At which biaxial strain in the (0001) plane does VSi2 (P6_222) have a volume per atom of 12.47 Å³? A deviation of up to 0.03 Å³ is accepted. The search uses PET-OMAD-S calculations run in UPET 0.3.1. Only the settings 0, +1, +2 and +3 % are available for runs.

The first run is made at +1 %. It gives 12.64 Å³. The last result was too high. It follows from physics that stretching a crystal usually gives it more volume. The search accordingly proceeds to 0 %. The run gives 12.45 Å³.

The target of 12.47 Å³ is met within the tolerance. The search stops here. By interpolation, the setting for exactly 12.47 Å³ is about +0.11 %.